We sought the biaxial strain in the (001) plane at which TiVO4 (P2_1/c) had a mean nearest-neighbour distance of 1.930 Å, within 0.001 Å, and answered the question with PET-OMat-S in UPET. Calculations could be performed at -1.5, -1, -0.5 and 0 %, and at these settings alone.

The value obtained in the first run, at -1 %, was 1.933 Å.

The current result was too high. As stretching a crystal usually moves its atoms apart, the setting was moved to -1.5 %, where the value came out at 1.930 Å.

This lay within the tolerance of the target, and the search ended there after two runs.